## CoIrMo2 (P3m1): volume per atom as controlled by biaxial strain in the (0001) plane

Target: a volume per atom of 13.783 Å³ ± 0.010 Å³ for CoIrMo2 (P3m1). The setting varied is biaxial strain in the (0001) plane, and each run is a PBEsol calculation in VASP. The available settings are limited to -0.5, 0, +0.5 and +1 %.

Run 1 is at 0 % and gives 13.871 Å³. It is known that stretching a crystal usually gives it more volume. As the value at this point was too high, −0.5 % was chosen next and returned 13.779 Å³. As this is close enough to the target of 13.783 Å³, no further runs were needed. An interpolation between the calculated points places exactly 13.783 Å³ at about −0.478 %.